Using PBE in Quantum ESPRESSO 7.5, we calculate the Young's modulus of 12 crystals that contain lead one at a time until one comes to 197 GPa, within 7 GPa. Earlier calculations give the following values of volume per atom for the candidates.

| candidate | structure | volume per atom (Å³) |
|---|---|---|
| Pb3SeS2 | I4/mmm | 28.06 |
| PtPb3S8 | R-3m | 26.24 |
| SnPbO3 | cubic perovskite | 14.08 |
| CsPbBr3 | cubic perovskite | 43.34 |
| PbTiO3 | cubic perovskite | 12.45 |
| ZrSnPb2O6 | P4/mmm | 14.37 |
| ZrTiPb2O6 | P4/mmm | 13.60 |
| ZnPbS2 | R-3m | 21.38 |
| CaPb3 | Cu3Au type | 30.51 |
| Ge2PbS3 | P-3m1 | 22.27 |
| Si7Pb | I-42m | 22.45 |
| Sr6SnPbO2 | Fm-3m | 27.92 |

For crystals that contain lead, previous results suggest that the Young's modulus is mostly lower where the volume per atom is larger. The choice is guided by this.

1. We calculate Sr6SnPbO2 first and obtain 82 GPa.
2. Too low. The next candidate, ZrSnPb2O6, has a smaller volume per atom (14.37 Å³) and gives 200 GPa.

That matches 197 GPa within the tolerance, so this crystal is the one sought, found after two runs.